The question addressed was which of 12 crystals of two elements would have an elastic constant C11 of 234.41 GPa with a tolerance of 10.00 GPa. Calculations with revPBE in SIESTA were performed on one candidate at a time. Values of the volume per atom for each candidate were available from earlier calculations and are listed in the following table.

| candidate | structure | volume per atom (Å³) |
|---|---|---|
| Na2O | Pn-3m | 22.141 |
| Ge3C | P-4m2 | 18.313 |
| RuSi | P2_13 | 13.436 |
| ZrO2 | rutile | 13.243 |
| LaBi | rock salt | 37.819 |
| MnPt3 | Cu3Au type | 15.411 |
| CoSi2 | fluorite | 13.049 |
| SiC | zinc blende | 10.697 |
| InAs | zinc blende | 30.817 |
| ZnCu | CsCl type | 13.087 |
| SiC | wurtzite | 10.654 |
| YZn | CsCl type | 23.152 |

For crystals of two elements, previous results indicated that the volume per atom and the elastic constant C11 mostly moved in opposite directions, those with a larger volume per atom having a lower elastic constant C11. This informed the selection. The first candidate was YZn, whose elastic constant C11 came out as 92.11 GPa. To raise the result, a candidate with a smaller volume per atom was selected, namely ZrO2 (13.243 Å³). It gave 239.13 GPa. The crystal that met the target was ZrO2, with 239.13 GPa, found after two runs.